Calculations with optB88-vdW in CP2K are used to locate the biaxial strain in the (001) plane at which the band gap of WMoO6 (Pm) equals 1.70 eV to within 0.03 eV. Before the property calculations, each structure was relaxed with rev-vdW-DF2. Runs are available only at 0, +1.2, +2.4 and +3.6 %.

Run 1 at +2.4 %: 1.62 eV.

Below target. A second point at 0 % is needed to see the direction and gives 1.26 eV.

Since the value moved away from the target, +3.6 % on the other side comes next and yields 1.75 eV.

Neither +2.4 % nor +3.6 % gives a result within the tolerance, although the target of 1.70 eV falls between them. These are neighbouring settings, so no other choice remains. The closest result is 1.75 eV, for +3.6 %, and a straight line between the two points reaches the target at about +3.1 %.